The aim of this part is to find the biaxial strain in its plane at which the film height of MoS2 (single layer) reaches 3.067 Å, to within 0.005 Å, using PBEsol calculations in VASP. Only the settings -2.4, -1.2, 0, +1.2 and +2.4 % were available for the runs.

The first run, at 0 %, gives 3.118 Å. Because the value is too high and the direction is not yet known, the next run was made at +1.2 %, and it gives 3.092 Å. According to a straight line through the last two points, the target lies at about +2.4 %. The nearest setting that can be used is +2.4 %, which gives 3.067 Å. That is within the tolerance, so this run concluded the search.